Screening sheets that contain cadmium for a set value of ionisation energy

The task is to find, among 11 sheets that contain cadmium, one with an ionisation energy of 5.80 eV within 0.08 eV. The ionisation energy is calculated with PBE+D3(BJ) in GPAW, candidate by candidate.

Known mean nearest-neighbour distance of the candidates, from earlier calculations:

```
candidate,form,mean nearest-neighbour distance (Å)
MgCdBr2Cl2,single layer,2.600
CdI2,"parallel, I over Cd",2.999
CdHgCl4,single layer,2.663
CdCl2,2 layers,2.649
CdGeI6,single layer,2.807
HfCdCl6,single layer,2.492
MgCdCl4,single layer,2.540
CaCdBr4,single layer,2.825
CdBr2,single layer,2.797
CdGeI4,2 layers,3.001
ZnCdCl4,single layer,2.511
```

Earlier results for sheets that contain cadmium show that those with a larger mean nearest-neighbour distance mostly have a lower ionisation energy. This guides the choice.

HfCdCl6 comes first and gives 7.96 eV. This is too high, so next is a crystal with a larger mean nearest-neighbour distance: CdI2, with 2.999 Å. It gives 6.26 eV. Since the value is too high, we pick CdGeI4, whose mean nearest-neighbour distance is larger at 3.001 Å. The result is 5.85 eV. This is the crystal that was looked for, and the search ends.